This entry looks for the biaxial strain in the (010) plane at which Al2Ga2InP5 (Imm2) has a mean nearest-neighbour distance of 2.3514 Å, within 0.0020 Å. The runs use LDA in VASP 6.6.1. The choice of setting is limited to -3.6, -2.4, -1.2 and 0 %.

The first run, at 0 %, gives 2.3673 Å.

A value that is too high calls for a change of setting. It is known that stretching a crystal usually moves its atoms apart. This points to −1.2 %. With −1.2 %, the value is 2.3520 Å.

That is within the allowed distance from 2.3514 Å. The search is complete.